### The Fermi velocity of crystals that contain lead and a search for a target value

There are 9 crystals that contain lead to choose from, and the one wanted has a Fermi velocity of 4.08 ×10⁵ m/s, to within 0.30 ×10⁵ m/s. Its Fermi velocity is found by calculations with PBE in PySCF 2.15.1, done for one candidate after another. The table below lists the known mean atomic mass for each of the candidates.

| candidate | structure | mean atomic mass (u) |
|---|---|---|
| PbBi | P4/mmm | 208 |
| GeSn2Pb | P3m1 | 129 |
| PbBi | CsCl type | 208 |
| SiGe2Pb | P3m1 | 95 |
| PbBi | WC type | 208 |
| PbBi | R-3m | 208 |
| Fe3Pb | Fm-3m | 94 |
| NbSnPbC | P3m1 | 108 |
| PbTe | CsCl type | 167 |

The choice of candidates was guided by a trend seen in earlier results for crystals that contain lead: those with a higher mean atomic mass mostly have a higher Fermi velocity.

PbBi (R-3m) is calculated first, with a result of 11.71 ×10⁵ m/s. This is too high, so the next candidate has a lower mean atomic mass: NbSnPbC, with 108 u. It gives 4.25 ×10⁵ m/s. This result is close enough to the target of 4.08 ×10⁵ m/s, so the search ends with this crystal after two runs.